The question: at which biaxial strain in the (001) plane does the in-plane stress of Sc2SiGeO7 (Cm) reach -2.391 GPa, within 0.300 GPa? We answer it with PBEsol calculations in the unnamed plane-wave code. The setting is limited to a fixed set. It can take -1.6, -0.8, +0.8 and +1.6 %, and nothing in between.

At +1.6 %, the first run gives 2.917 GPa. We try -0.8 % next, because the value is too high and more stretching needs more tensile stress. The run gives -1.463 GPa. A straight line through the last two runs reaches the target at about -1.31 %. The nearest available setting is -1.6 %. It gives -3.010 GPa. Result: no setting works. -1.6 % and -0.8 % sit next to each other and bracket -2.391 GPa. Neither is close enough. The nearest is -1.6 % at -3.010 GPa. Interpolating linearly between them gives about -1.28 %.